Selection of a crystal by maximum zone-centre phonon frequency without LO shift from crystals that contain cadmium

Which of 9 crystals that contain cadmium has a maximum zone-centre phonon frequency without LO shift of 80.83 cm⁻¹, within 10.00 cm⁻¹? We calculated the maximum zone-centre phonon frequency without LO shift with MACE-MPA-0 in MACE, one candidate at a time.

The candidates and their previously known mean atomic mass are as follows.

\begin{tabular}{lrr}
\hline
candidate & structure & mean atomic mass (u) \\
\hline
BaCd & CsCl type & 124.87 \\
Ga2CdSnO6 & P-6m2 & 46.66 \\
ZnCdO2 & P4/mmm & 52.45 \\
AlCd2Ni & Pm & 77.62 \\
Mg2ZnCdO4 & Amm2 & 36.30 \\
Cd5TeSeS3 & Imm2 & 86.48 \\
CdSn2Pb3S6 & Cmmm & 96.98 \\
Li6ZnCd & R-3m & 27.43 \\
Mg3CdCu4O8 & Pm & 35.47 \\
\hline
\end{tabular}

Among crystals that contain cadmium, a higher mean atomic mass has mostly been found together with a lower maximum zone-centre phonon frequency without LO shift in earlier results, and the selection of candidates was guided accordingly.

The search started with AlCd2Ni, whose maximum zone-centre phonon frequency without LO shift comes out as 286.16 cm⁻¹.

Since the result is too high, BaCd, whose mean atomic mass is higher at 124.87 u, was calculated next, giving 78.44 cm⁻¹.

As this value matches the target within the tolerance, the search ends with this crystal, after two runs in total.